**Which of the crystals that contain scandium has the wanted Drude plasma energy**

I search 9 crystals that contain scandium for a Drude plasma energy of 4.2 eV, allowing 0.1 eV. One candidate at a time, I compute the Drude plasma energy with LDA in VASP 6.6.1. For each candidate I already know the volume per atom from earlier calculations:

```
candidate,structure,volume per atom (Å³)
ScRu,CsCl type,15.5
MgSc,CsCl type,21.7
ScCu,CsCl type,16.0
ScAg,CsCl type,18.6
ScCd,CsCl type,20.4
ScS,rock salt,16.7
ScSe,rock salt,19.1
ScP,rock salt,17.7
ScSb,rock salt,23.8
```

I choose using a trend from earlier results for crystals that contain scandium: where the volume per atom is larger, the Drude plasma energy is mostly lower.

I start with ScS, whose Drude plasma energy comes out as 6.9 eV.

The value is too high, so the next candidate is MgSc, with a larger volume per atom of 21.7 Å³. It yields 4.2 eV.

This crystal is the answer, and I need no further candidates.